# Finding the share of Li replaced by Na that gives LiF (rock salt) a chosen density

The question is at which share of Li replaced by Na the density of LiF (rock salt) reaches 2.72 g/cm³. A tolerance of 0.01 g/cm³ is allowed. Calculations with PBEsol in Quantum ESPRESSO 7.5 answer it. The search is limited to the settings 0, 33.3, 66.7 and 100 %.

The first run is at 0 %. It gives 2.68 g/cm³.
An extreme setting was tried first. The value there is too low. Only one direction is left open. Setting 33.3 % is run next. It yields 2.69 g/cm³.
The last step went the right way but not far enough. So the next run is at 100 %, further on. It gives 2.78 g/cm³.
A linear estimate puts the target at about 56 %. The closest setting we can use is 66.7 %. This yields 2.74 g/cm³.
The settings 33.3 % and 66.7 % are neighbours. The target 2.72 g/cm³ lies between their results. Neither result is within the tolerance. The closest is 66.7 %, with 2.74 g/cm³. A straight line between the two results reaches the target at about 53 %.

The next table gives each run from this solution in sequence.

| share replaced (%) | density (g/cm³) |
|---|---|
| 0 | 2.68 |
| 33.3 | 2.69 |
| 100 | 2.78 |
| 66.7 | 2.74 |